We search 12 crystals that contain germanium for a density of 11.179 g/cm³ within 0.300 g/cm³. The density of each candidate is calculated separately with HISS in the unnamed plane-wave code. Below, each candidate is listed with its known mean atomic mass.

| candidate | structure | mean atomic mass (u) |
|---|---|---|
| CaGeO3 | cubic perovskite | 32 |
| CdCuAgGeTe4 | I-4 | 108 |
| TiZn2GeO6 | R3 | 35 |
| Sc2Ga4FeGe2 | I4/mmm | 63 |
| Pd3Ge | I4/mcm | 98 |
| ZnGeP2 | I-42d | 50 |
| ZrMnIrGe | F-43m | 103 |
| CdGeAs2 | I-42d | 84 |
| Ti2W2SiGe | P4mm | 94 |
| MgGeAs2 | I-42d | 62 |
| TiMnIrGe | F-43m | 92 |
| FeCoRuGe | F-43m | 72 |

Earlier results are available for crystals that contain germanium. They show that the density mostly rises with the mean atomic mass, so a higher mean atomic mass points to a higher density. This guides the selection. Starting with ZrMnIrGe, the result is 11.592 g/cm³. Since the value is too high, Pd3Ge is taken next for its lower mean atomic mass of 98 u. The result is 11.041 g/cm³. This crystal is the one that was sought. Its value matches the target of 11.179 g/cm³ within the tolerance.